# Maximum zone-centre phonon frequency without LO shift of crystals of three elements: search for a target value

The search looks among 15 crystals of three elements for one with a maximum zone-centre phonon frequency without LO shift of 214.9 cm⁻¹, within 10.0 cm⁻¹. Candidates are calculated one by one with LDA in CP2K.

The table lists the bulk modulus of each candidate from earlier calculations.

| candidate | bulk modulus (GPa) |
|---|---|
| Hg3SeS2 (I-4m2) | 62 |
| Zn4Te3Se (Pmm2) | 59 |
| Si4GeSn3 (P2) | 69 |
| Al2Ge2Te5 (P-3m1) | 40 |
| AlSb2P3 (P-3m1) | 91 |
| Hg5TeSe4 (I-4m2) | 55 |
| Al4As3P (P3m1) | 78 |
| GaBP2 (P3m1) | 116 |
| Sn6SeS5 (P-3m1) | 64 |
| CdPbSe2 (R-3m) | 67 |
| Ca2AlSb (Amm2) | 45 |
| GeBi2Se4 (R3m) | 40 |
| ScAlAs2 (P3m1) | 66 |
| Ge2Sb2Se5 (P-3m1) | 52 |
| Si5GeSn2 (P-42m) | 77 |

The choice among crystals of three elements is guided by earlier results. Within crystals of three elements, a higher bulk modulus mostly comes with a higher maximum zone-centre phonon frequency without LO shift.

A first calculation for Al4As3P yields 437.0 cm⁻¹. The result exceeds the target. Ge2Sb2Se5, whose bulk modulus is lower at 52 GPa, follows and gives 211.1 cm⁻¹. This crystal meets the target of 214.9 cm⁻¹, so the search stops here.